Finding the strain along [0001] under uniaxial stress at which Li (hcp) reaches a given c-axis phonon-limited resistivity at 300 K

To find the strain along [0001] under uniaxial stress that gives Li (hcp) a c-axis phonon-limited resistivity at 300 K of 9.3 μΩ cm within 0.1 μΩ cm, I ran PBEsol calculations in the unnamed plane-wave code. The available settings for runs are -3, -1.5, 0, +1.5 and +3 %, and no others.

I started at 0 %, which gives 10.0 μΩ cm. Too high. One point does not tell which way to move, so the next run is at −1.5 % and gives 9.9 μΩ cm. Still short of the target in the right direction. A run at −3 %, further on, gives 9.3 μΩ cm. This lies within the tolerance of the target, which ends the search.